Density of NiGe (Pnma) as a function of biaxial strain in the (010) plane

For NiGe (Pnma), the density depends on the biaxial strain in the (010) plane. This search finds the biaxial strain in the (010) plane that gives a density of 8.25 g/cm³, within 0.01 g/cm³. The calculations are done with PET-OMAD-S in UPET. Calculations are restricted to the settings -1, 0, +1 and +2 %.

The search starts at -1 %. The result is 8.37 g/cm³.

The current value is too high. It is known that stretching a crystal usually lowers its density. The search therefore moves to 0 %, which gives 8.32 g/cm³.

A straight line through the last two runs reaches the target at about +1.4 %. The nearest available setting is +1 %. The run at +1 % gives 8.28 g/cm³.

A linear estimate from the last two runs puts the target near +1.7 %. The closest setting that can be used is +2 %. It gives 8.25 g/cm³.

The result 8.25 g/cm³ at +2 % meets the target. In total, four runs were made.